The task is to find the share of W replaced by Mo at which WO3 (P6/mmm) has a lattice parameter c of 3.8200 Å, within 0.0005 Å. Calculations with PBE in the unnamed code provide the answer. You can run the calculation only at 0, 33.3, 66.7 and 100 %.

You start at 33.3 % and obtain 3.8231 Å.

Too high, and with only one point you cannot tell the direction. The next run, at 66.7 %, gives 3.8200 Å. The value is within the tolerance, and the search ends after two runs.